How the pressure controls the minimum direct gap of CS2 (Cmce)

Using SOGGA in VASP 6.6.1, we look for the pressure that brings the minimum direct gap of CS2 (Cmce) to 2.1 eV, within 0.1 eV. The crystal structures were relaxed beforehand with HSE06+D3, and these calculations start from those structures. What we have to work with is a fixed set of settings, namely 0, 1.5, 3 and 6 GPa.

The first run is at 0 GPa, and it comes out at 3.3 eV. The first run lay at the limit of the available settings, and its value is too high. Of the settings left, 1.5 GPa is taken next. The result is 2.8 eV.

Drawing a straight line through the last two points puts the target near 3.6 GPa, so we go to 3 GPa, the closest available setting, and get 2.5 eV. A straight line through the last two runs reaches the target at about 5.0 GPa. The nearest setting we can use is 6 GPa, and it gives 2.0 eV. This lands close enough to 2.1 eV, so we are done after four runs.